# Which of the crystals that contain hafnium has the maximum zone-centre phonon frequency without LO shift we want

The question was which of 12 crystals that contain hafnium comes to a maximum zone-centre phonon frequency without LO shift of 582.43 cm⁻¹, within 20.00 cm⁻¹. I calculated the maximum zone-centre phonon frequency without LO shift one candidate at a time with PET-OMat-S in UPET.

The mean atomic mass was known beforehand for all candidates, and I have listed it in the table below.

```
candidate,structure,mean atomic mass (u)
HfTi2TaN4,P2/m,63.9
Zr3Hf2N5,Immm,70.1
HfTi2MoO8,Pmmm,41.5
ZrHf2NbSi4,Pmmm,81.7
Hf4AlInC2,P-6m2,110.0
HfVO4,I4_1md,48.9
HfNiPb,half-Heusler,148.1
BaHfPCl,R3m,95.6
HfPbO3,cubic perovskite,86.7
HfGe5N8,Pm,46.7
Hf2W2C3,R-3m,108.7
HfTa2C3,P-3m1,96.1
```

For crystals that contain hafnium, earlier results show the mean atomic mass and maximum zone-centre phonon frequency without LO shift mostly move in opposite directions: where the mean atomic mass is higher, the maximum zone-centre phonon frequency without LO shift is mostly lower. That guided the choice.

To begin with I took Hf2W2C3, which gave 659.02 cm⁻¹. Since the result was above the target, I moved to Hf4AlInC2, with a higher mean atomic mass of 110.0 u, and got 596.06 cm⁻¹. That matches 582.43 cm⁻¹, so this crystal is the one the search was after.